## Locating a desired formation energy among crystals of three elements

I searched 12 crystals of three elements for a formation energy of −0.881 eV/atom within 0.100 eV/atom. The formation energy of each candidate was computed individually with SevenNet-l3i5 in SevenNet.

The mean nearest-neighbour distance of each candidate is known from earlier calculations and is listed in the following table.

```
candidate  structure  mean nearest-neighbour distance (Å)
NaInS2        Pna2_1                                2.551
Cd3HgS4           Cm                                2.575
CeAl2Ir2      I4/mmm                                2.627
SiGeO4        C222_1                                1.655
Zr2SO3        Pmn2_1                                2.256
LiGaO2          P3m1                                1.855
AlNO4            I-4                                1.451
TaV2W3          Cmmm                                2.642
Zn2Ga2O5    P6_3/mmc                                1.974
Lu2Si2O7        C2/m                                1.745
Ta2AsP         P-6m2                                2.579
Ga2SbAs        P-6m2                                2.727
```

Earlier results show a tendency among crystals of three elements: a larger mean nearest-neighbour distance mostly goes with a higher formation energy. This served as a guide for the choice. I began with AlNO4, which gave −1.027 eV/atom. This is too low, so I turned to a crystal with a larger mean nearest-neighbour distance: SiGeO4, whose mean nearest-neighbour distance is 1.655 Å. It gave −2.192 eV/atom. SiGeO4 did not follow the expected trend, and its result lies further from the target. Factors other than the mean nearest-neighbour distance evidently play a part. As the result was below the target, the next candidate needed a larger mean nearest-neighbour distance. Zr2SO3, with 2.256 Å, gave −2.652 eV/atom. With Zr2SO3, the value moved away from the target instead of toward it, so the mean nearest-neighbour distance cannot be the only factor. With the result too low, a larger mean nearest-neighbour distance was called for, and Ga2SbAs (2.727 Å) came next, giving 0.027 eV/atom. I estimated the required mean nearest-neighbour distance at about 2.567 Å with a straight line through the last two points. Cd3HgS4, at 2.575 Å, was the closest match left and gave −0.515 eV/atom. From the last two results, a linear estimate pointed to a mean nearest-neighbour distance of about 2.472 Å. Among the remaining candidates, NaInS2 was closest, with 2.551 Å, and its result was −0.882 eV/atom. That places the crystal within the tolerance, and the search among the candidates ended there.